The question here is at which share of O replaced by N the gap between filled and empty levels of MoO3 (P2_1/m) reaches 0.147 eV, within 0.040 eV. I answered it with LDA calculations in SIESTA. The structures used here had previously been relaxed with rev-vdW-DF2. I could run the calculations only at the following settings: 0, 4.17, 8.33 and 16.67 %.

I began at 0 %, which gave 1.609 eV. Since the first result, taken at the outermost setting, was too high, only one direction was left to explore. The next run used 4.17 % and returned 0.258 eV. The last step went the right way but not far enough, so I continued to 8.33 %, which gave 0.047 eV. The search ended without a match. The target of 0.147 eV falls between the results for the neighbouring settings 4.17 % and 8.33 %, but both lie outside the tolerance. I report 8.33 % as the closest, at 0.047 eV, and linear interpolation places the target near 6.4 %.